# Selection of a crystal from crystals that contain antimony by its mean nearest-neighbour distance

Using optB88-vdW in SIESTA 5.4.2, we compute the mean nearest-neighbour distance of 10 crystals that contain antimony one by one until a candidate reaches 1.64 Å within 0.04 Å.

The following table gives the known mean atomic mass of each candidate.

```
candidate     structure  mean atomic mass (u)
GaInSbP             R3m                 84.32
InB5SbN5           P3m1                 30.06
Al3InSb4          P-43m                 85.35
Sc5InSbN5          P3m1                 44.28
SnSb              I-4m2                120.23
Sb2Se3            P-3m1                 96.09
KSb2        cubic Laves                 94.21
NbSbCl              R3m                 83.37
Zn2Ni2SbAs         P4mm                 74.14
Ba3SbN         P6_3/mmc                109.55
```

Among crystals that contain antimony, earlier results indicate that the mean atomic mass and the mean nearest-neighbour distance mostly rise together, with a higher mean atomic mass pointing to a larger mean nearest-neighbour distance. This guides the search. For SnSb, the first candidate, the calculation gives 3.17 Å. To bring the value down, we move to Sc5InSbN5, which has a lower mean atomic mass (44.28 u). Its result is 2.17 Å. A lower mean atomic mass should lower the result, so we calculate InB5SbN5, with 30.06 u, and find 1.66 Å. This crystal fulfils the criterion, which concludes the search.